# A chosen band gap sought among crystals that contain oxygen

Calculations with WC in ABINIT were used to find, among 12 crystals that contain oxygen, one whose band gap is 3.52 eV, within 0.10 eV. One candidate was calculated at a time. All structures used here had first been relaxed with HSE06. The candidates are listed below together with their mean atomic mass, known from before.

| candidate | structure | mean atomic mass (u) |
|---|---|---|
| SrSnO3 | Imma | 50.9 |
| KNbO3 | P4mm | 36.0 |
| Nb2MoO8 | Cmm2 | 37.3 |
| SnSiO4 | P4_122 | 35.1 |
| GaCuO2 | R-3m | 41.3 |
| SnSiO4 | F-43m | 35.1 |
| Sr2TaAlO6 | Fm-3m | 47.9 |
| SnSiO4 | P6_3 | 35.1 |
| CaO | rock salt | 28.0 |
| Sr2TaAlO6 | P4/mmm | 47.9 |
| SiO2 | P4_12_12 | 20.0 |
| WO3 | P6/mmm | 58.0 |

Earlier results for crystals that contain oxygen show that those with a higher mean atomic mass mostly have a smaller band gap, and this was used to guide the choice of candidates.

For SnSiO4 (P6_3), the first candidate, the band gap came out as 3.25 eV. To bring the result up, CaO was taken next, as its mean atomic mass of 28.0 u is lower. It gave 3.57 eV. This agrees with the target of 3.52 eV within the tolerance, and the search was concluded with this crystal. In total, two runs were made.